## Strain along [010] under uniaxial stress as a handle on the transverse strain of Sr2MnO3 (Immm)

So, for Sr2MnO3 (Immm), we're looking for the strain along [010] under uniaxial stress where the transverse strain comes out at 0.269 %, within 0.030 %. Each run is an r2SCAN calculation in the unnamed code. Here the choice is fixed in advance: a run is possible at -1, -0.5, +0.5 and +1 % and at no other setting.

We start at +1 % and get -0.241 %. Here is the reasoning. The value is too low, and a crystal that is stretched in one direction usually shrinks across it. Following that, we pick +0.5 % and get -0.119 %. From a linear estimate based on the last two runs, the target should be near -1.09 %, so the next run is at -1 %, the nearest available, giving 0.268 %. So we are within the tolerance of the target and can stop here.